The task is to find, among 8 crystals of space group I4/mmm that contain lead, one whose elastic constant C13 is 27 GPa, within 1 GPa. Candidates are calculated one after another with PET-OMat-S in UPET 0.3.1. We start from the formation energy of each candidate, known from earlier calculations:

| candidate | formation energy (eV/atom) |
|---|---|
| HgPb2Te2Se | −0.27 |
| SnPb2SeS2 | −0.51 |
| MgPb2Te2Se | −0.56 |
| ZnPb2Te2Se | −0.32 |
| CdPb2Te2Se | −0.39 |
| Pb5Te4S | −0.41 |
| CaMnPb2 | −0.04 |
| Cu2Pb | 0.24 |

Among crystals of space group I4/mmm that contain lead, a higher formation energy has mostly gone with a higher elastic constant C13 in earlier results, and this guides which candidate we try.

We start with MgPb2Te2Se. Its elastic constant C13 comes out as 8 GPa. The result is below the target, which points to a crystal with a higher formation energy. For HgPb2Te2Se, with a formation energy of −0.27 eV/atom, the value obtained is 15 GPa. The linear estimate from the last two results points to a formation energy near 0.23 eV/atom. The nearest remaining crystal is Cu2Pb (0.24 eV/atom), which gives 57 GPa. A straight line through the last two results puts the target at a formation energy of about −0.12 eV/atom. Of the remaining candidates, CaMnPb2 comes closest, with −0.04 eV/atom, and gives 20 GPa. The search comes up empty this time. Every result so far, together with the rule we followed, points to a formation energy between −0.04 eV/atom and 0.24 eV/atom for the wanted crystal. Yet no untried candidate has a value in that window. CaMnPb2 came closest, with 20 GPa.